# Finding the biaxial strain in the (0001) plane at which TiCr3Mo4N8 (P3m1) reaches a target volume per atom

The question is at which biaxial strain in the (0001) plane the volume per atom of TiCr3Mo4N8 (P3m1) reaches 8.675 Å³, within 0.030 Å³. We answer it with r2SCAN calculations in VASP. Any run has to use one of -4.5, -3, -1.5 and 0 %. Settings in between are not available.

Starting from 0 %, we obtain 9.285 Å³.

We are too high at the moment. We know that stretching a crystal usually gives it more volume. That points to -1.5 %, which gives 9.081 Å³.

Fit a straight line to the last two results and the target lands at roughly -4.5 %. At -4.5 %, the nearest setting, we get 8.677 Å³.

That lands within the tolerance around the target 8.675 Å³, and we stop.